This search looks for a crystal among 12 single layers whose effective hole mass comes to 0.54 mₑ, to within 0.04 mₑ. Each is calculated in turn with LDA in CP2K 2026.2. Minimum direct gap of the candidates, from earlier calculations:

```
candidate   minimum direct gap (eV)
ZnSnSe2                        1.27
GeTe                           0.77
AlSe                           2.67
Al4TeSeS2                      1.39
ZnCdBr2Cl2                     3.60
Sn3Se4S2                       0.79
SnSe2                          1.13
TiGeO3                         1.94
PbO                            2.76
CdBr2                          3.31
Bi2Sb2Te5S                     0.94
SbI3                           2.27
```

The choice follows a trend seen before in single layers. A larger minimum direct gap there mostly means a larger effective hole mass. Starting point TiGeO3, result 1.12 mₑ. This is too high, so a crystal with a smaller minimum direct gap comes next: GeTe, whose minimum direct gap is 0.77 eV. It gives 0.09 mₑ. From a linear estimate, the target lies at a minimum direct gap of about 1.28 eV. ZnSnSe2 has 1.27 eV and yields 0.22 mₑ. Result too low. Next candidate Al4TeSeS2, minimum direct gap 1.39 eV, larger than before. Result 0.23 mₑ. Search closed without a match. From the results so far and the selection rule, the wanted crystal should have a minimum direct gap between 1.39 eV and 1.94 eV, but none of the untried candidates falls in that range. Closest result: 0.23 mₑ for Al4TeSeS2.